Target: an in-plane stress of 0.90 GPa ± 0.20 GPa for Al2SbAs (R3m). Runs with PBE+D3 in CP2K vary the biaxial strain in the (0001) plane until the target is met. Runs are possible only at -1.6, -0.8, +0.8 and +1.6 %.

A run at -0.8 % opens the search with -1.05 GPa. With the value too low, the search turns to +0.8 %, because more stretching needs more tensile stress. The run gives 1.00 GPa.

With this result inside the tolerance, the search ends. It takes two runs in all. The runs, interpolated, place exactly 0.90 GPa at roughly +0.722 %.